**Search over biaxial strain in the (100) plane for a given volume per atom of ZrTiCu2 (Amm2)**

The question addressed here is at which biaxial strain in the (100) plane the volume per atom of ZrTiCu2 (Amm2) comes to 15.527 Å³, allowing a deviation of 0.020 Å³. Calculations with PET-OMAD-S, run in UPET 0.3.1, are used to answer it. Because runs are possible only at -1.6, -0.8, 0, +0.8 and +1.6 %, any setting outside this list lies beyond what the data set can address.

A first calculation at 0 % returns 15.407 Å³. The value so far was too low, and since stretching a crystal usually gives it more volume, the search moved to +0.8 %, which gave 15.532 Å³.

This meets the target of 15.527 Å³ within the tolerance, and the search stopped after two runs in total. Between the runs, exactly 15.527 Å³ would correspond to about +0.768 %, as estimated by interpolation.